Among 12 crystals of space group P4/nmm, we look for a band gap of 3.92 eV, with a tolerance of 0.20 eV. The band gap is calculated with rev-vdW-DF2 in CP2K, one crystal after another. The known mean atomic mass of each candidate is given in the following table.

| candidate | mean atomic mass (u) |
|---|---|
| BaGeF4 | 48 |
| BaCdAsF | 86 |
| TaSiAs | 95 |
| BaGeCl4 | 59 |
| TiAg | 78 |
| SrHBr | 56 |
| CsCuCl2 | 67 |
| RbCaAs | 67 |
| CuO | 40 |
| BaGeBr4 | 88 |
| SrClF | 47 |
| TaAg | 144 |

Among crystals of space group P4/nmm, a higher mean atomic mass has in earlier results mostly gone with a smaller band gap, and we use this to pick the next candidate.

1. For BaGeCl4, the first candidate, the band gap is 2.96 eV.
2. This is too low, so we go to a crystal with a lower mean atomic mass: SrClF, whose mean atomic mass is 47 u. It gives 5.92 eV.
3. A straight line through the last two results puts the target at a mean atomic mass of about 55 u. Of the crystals left, SrHBr comes nearest, at 56 u, and gives 4.05 eV.

This crystal meets the target of 3.92 eV, so the search stops after three runs.